Finding the biaxial strain in the (100) plane at which Si3Ge3PbC (Pmm2) reaches a set volume per atom

Using PBEsol in VASP, runs at several settings of biaxial strain in the (100) plane are made until the volume per atom of Si3Ge3PbC (Pmm2) lies within 0.04 Å³ of 19.99 Å³. Only the following settings are available: -1, 0, +1 and +2 %.

The first run, at 0 %, gives 19.42 Å³.

Known from physics: stretching a crystal usually gives it more volume. With the current value too low, the search moves to +1 % and obtains 19.69 Å³.

Drawing a straight line through the last two results puts the target at about +2.1 %, so +2 % is run next and gives 19.98 Å³.

Since this lies within the tolerance of the target value, no further runs are needed.